Here the goal is a formation energy of -1.6350 eV/atom, to within 0.1000 eV/atom, and the candidates are 12 crystals that contain aluminium. Using r2SCAN in the unnamed code, we calculate them one at a time. We can start from earlier results, which give the following values of mean nearest-neighbour distance for the candidates.

| candidate | structure | mean nearest-neighbour distance (Å) |
|---|---|---|
| Y2ScAlN4 | Cm | 2.14 |
| TaAl2W | P4/mmm | 2.77 |
| Sr4AlGa3Ge4 | P-6m2 | 2.78 |
| TaAlCu2 | P4/mmm | 2.57 |
| ZnAlGaO4 | Imma | 1.93 |
| AlCo2O4 | spinel | 1.86 |
| YAl2BiO6 | I-42m | 1.99 |
| V3Al2MoN2 | P3m1 | 2.20 |
| Mg5Zn2Al | Amm2 | 2.92 |
| LaAlSi2 | P-3m1 | 2.64 |
| Li2AlGaO4 | C2/m | 1.97 |
| ZnAlInO4 | R3m | 1.94 |

Earlier results for crystals that contain aluminium offer a useful guide: those with a larger mean nearest-neighbour distance mostly have a higher formation energy as well.

Li2AlGaO4 goes first, and its formation energy comes out at -2.5650 eV/atom. That is too low, so the next pick has a larger mean nearest-neighbour distance: V3Al2MoN2, at 2.20 Å. It gives -0.7250 eV/atom. Drawing a straight line through the last two points suggests a mean nearest-neighbour distance of roughly 2.09 Å. The nearest remaining candidate is Y2ScAlN4 (2.14 Å), which gives -1.6943 eV/atom. This crystal fits the target of -1.6350 eV/atom, and the search ends here.